# Locating the strain along [001] under uniaxial stress at which SiGeN2O (Cm) attains a prescribed minimum direct gap

Calculations with HSE06@PBE in GPAW are used to determine the strain along [001] under uniaxial stress at which SiGeN2O (Cm) attains a minimum direct gap of 5.187 eV, to within 0.010 eV. It should be said that the structures were not relaxed in these calculations but had been relaxed beforehand with PBEsol. At our disposal are runs at the settings -2.4, -1.2, 0, +1.2 and +2.4 % and at no others, and it is within this set that the answer has to be found.

A first calculation at 0 % yields 5.146 eV. The value is below the target, and a single run leaves open which way to go. A further run is therefore made at -2.4 %, with the result 5.224 eV. Drawing a straight line through the last two points, one expects the target near -1.3 %. The run at -1.2 %, the nearest setting to this, yields 5.192 eV. The value is within the tolerance, so the search stops at this point.